**Finding the biaxial strain in the (10-10) plane at which WS2 (R3m) reaches a target minimum direct gap**

The task is to find the biaxial strain in the (10-10) plane at which WS2 (R3m) has a minimum direct gap of 1.92 eV, to within 0.01 eV. Each run uses rev-vdW-DF2 in VASP 6.6.1. Runs can only be done at -2, -1, 0, +1 and +2 %. Nothing in between is available.

We start at 0 % and obtain 1.88 eV. The first value lies below the target. Which way to move is not yet known, so a second run follows at +1 %, with 1.83 eV.

From a linear estimate through the last two points, the target lies near -0.8 %. The closest available setting, -1 %, yields 1.92 eV. The target of 1.92 eV is met within the tolerance, and the search finishes after three runs.

The table lists all runs described above, in the order in which they were made.

| strain (%) | minimum direct gap (eV) |
|---|---|
| 0 | 1.88 |
| 1 | 1.83 |
| -1 | 1.92 |